Pressure and the lattice parameter a of Ti3WO8 (P2/m): locating a target value

Find the pressure for which the lattice parameter a of Ti3WO8 (P2/m) equals 4.634 Å, within 0.002 Å. The calculations use PBEsol and run in VASP. The runs can be done at 0, 2.5, 5 and 7.5 GPa. No other settings are possible.

Start with 0 GPa. The calculation returns 4.678 Å. We have a value that is too high. It is known that pressure usually shortens the lattice parameters. This points to 2.5 GPa as the next setting. That run gives 4.660 Å. A straight line through the last two runs reaches the target at about 6.1 GPa. The nearest setting available is 5 GPa. It gives 4.645 Å. By a linear estimate, the target is reached at about 6.8 GPa. We take 7.5 GPa, the nearest setting. The run gives 4.633 Å. This meets the target of 4.634 Å within the tolerance. The search took four runs.